**Setting the minimum direct gap of Ga2B3As2N3 (Cm) by variation of pressure**

For Ga2B3As2N3 (Cm), the pressure is varied until the minimum direct gap comes to 0.97 eV within 0.01 eV. Method: PBEsol, program: CP2K. No settings other than 0, 2, 4 and 6 GPa can be run.

The search begins at 0 GPa, which gives 0.91 eV. Since the first run, at the outermost setting, came out too low, the search is confined to the settings on one side of it. The next run, at 2 GPa, gave 0.97 eV. This is within the tolerance, and the search ends.